**Search over thickness of a film with (11-20) faces for a set minimum direct gap in MgZnSeS (P3m1)**

The target is a minimum direct gap of 2.587 eV for MgZnSeS (P3m1), with a tolerance of 0.030 eV. The setting varied is thickness of a film with (11-20) faces. Each run is a PBE calculation in GPAW. The choice of setting is limited to 4, 6.1, 8.1 and 10.1 Å.

The first calculation is done at 4 Å. It gives 3.101 eV.
The search began at the end of the range. That first value was too high. So the remaining settings all lie on one side. Next comes 6.1 Å, which gives 2.669 eV.
Not far enough yet. The next setting is 10.1 Å, further in the same direction. It gives 2.439 eV.
One result at 6.1 Å and one at 10.1 Å lie on either side of the target. The next run is at 8.1 Å, in between. It gives 2.590 eV.
The result meets the target within the tolerance. No further runs are needed.